For a set of 12 crystals that contain mercury, the task is to find one with a minimum direct gap of 3.6 eV, within 0.1 eV. Candidates are calculated one by one with HSE06 in VASP. The crystal structures had been relaxed with PBE before these calculations. The candidates and their known mean atomic masses are listed in the table.

| candidate | structure | mean atomic mass (u) |
|---|---|---|
| ZnCd3Hg2Se5S | P3m1 | 103 |
| Zn2Cd2HgSe5 | P3m1 | 95 |
| MgZnHgTe3 | P3m1 | 112 |
| HgPbTe2 | P3m1 | 166 |
| ZnCdHgTe3 | P3m1 | 127 |
| Li2HgI4 | P-42m | 103 |
| K2HgO2 | I4/mmm | 62 |
| CdHgS2 | P-4m2 | 94 |
| ZnHgS2 | P3m1 | 83 |
| CdHg2Te3 | P3m1 | 149 |
| HgS | P6_3mc | 116 |
| CaLa4HgSe8 | I-4 | 102 |

Among crystals that contain mercury, a higher mean atomic mass has mostly come with a smaller minimum direct gap in earlier results. The search used this to decide which candidate to try. Starting with ZnCdHgTe3, the calculated minimum direct gap is 0.8 eV. Because this is too low, we move to a lower mean atomic mass and calculate K2HgO2, whose mean atomic mass is 62 u. This gives 3.5 eV. The result matches the target of 3.6 eV within the tolerance, so this crystal is the one sought.